## How to screen crystals that contain indium for a target shear modulus

This search goes through 13 crystals that contain indium to find one with a shear modulus of 68.3 GPa, within 2.0 GPa. The shear modulus is calculated with PET-OMat-S in UPET 0.3.1, one candidate at a time.

The table below collects the mean nearest-neighbour distance for all candidates, known from earlier calculations.

| candidate | structure | mean nearest-neighbour distance (Å) |
|---|---|---|
| In4SbAs3 | Pmm2 | 2.705 |
| In2NiCu4Ag | Pm | 2.623 |
| Al2Ga3In3P8 | P3m1 | 2.426 |
| Al3Ga2In3As6P2 | Pm | 2.477 |
| YIn3C3 | P6_3/mmc | 2.335 |
| Sc5AlInN7 | Cm | 2.198 |
| AlIn2As3 | P3m1 | 2.575 |
| Sc5In2N7 | I-4m2 | 2.126 |
| AlGaIn2BSb5 | C2 | 2.556 |
| Al2In4Sb3N3 | P3m1 | 2.339 |
| ScAl3In2N6 | Cm | 1.980 |
| AlIn4AuAs5P | Cm | 2.557 |
| GaIn2As2P | Imm2 | 2.513 |

What do earlier results for crystals that contain indium tell us? Mostly, a larger mean nearest-neighbour distance goes together with a lower shear modulus, and we will let this guide the choice.

1. First on the list is AlIn4AuAs5P, which gives a shear modulus of 19.1 GPa.
2. Because the result is too low, we choose Sc5AlInN7, whose mean nearest-neighbour distance of 2.198 Å is smaller. Its result is 127.7 GPa.
3. From the last two results, a linear estimate points to a mean nearest-neighbour distance of roughly 2.394 Å. We try Al2Ga3In3P8, whose mean nearest-neighbour distance of 2.426 Å is nearest, and obtain 39.0 GPa.
4. Next, we draw a straight line through the last two results. It meets the target near a mean nearest-neighbour distance of 2.351 Å, so we take Al2In4Sb3N3, the closest remaining candidate at 2.339 Å, and get 11.6 GPa.
5. This time the rule of thumb did not hold: Al2In4Sb3N3 took us further from the target. Clearly the mean nearest-neighbour distance is not the only factor, so we go on. Because the result is too low, we choose YIn3C3, whose mean nearest-neighbour distance of 2.335 Å is smaller. Its result is 68.5 GPa.

This crystal matches the target, which ends the search after five runs.